At which share of S replaced by Te does the volume per atom of PtS (P4_2/mmc) reach 18.0 Å³, within 0.4 Å³? We answer this with LDA calculations in Quantum ESPRESSO 7.5. The accessible settings are restricted to 0, 25, 75 and 100 %.

The first run, at 25 %, gives 19.8 Å³. Too high, but the trend is not yet known. A second run at 100 % yields 25.9 Å³. A straight line through the last two runs reaches the target at about 3 %. The nearest available setting, 0 %, gives 17.9 Å³. With this result within tolerance, the search for 18.0 Å³ ends.